**Target density of Ge2As2Te5 (P-3m1): scan over biaxial strain in the (0001) plane**

Calculations with rev-vdW-DF2 in VASP 6.6.1 were run for Ge2As2Te5 (P-3m1) to find the biaxial strain in the (0001) plane giving a density of 6.362 g/cm³, within 0.010 g/cm³. Calculations were possible only at -3.6, -2.4, -1.2 and 0 %, so the search was restricted to these settings.

The first run, at 0 %, gave 6.232 g/cm³.

The result was too low, and it is known that stretching a crystal usually lowers its density. The search therefore moved to -2.4 %, which gave 6.366 g/cm³.

This met the requirement, and no further runs were made.

By interpolating between the runs, we estimated that exactly 6.362 g/cm³ lay at about -2.33 %.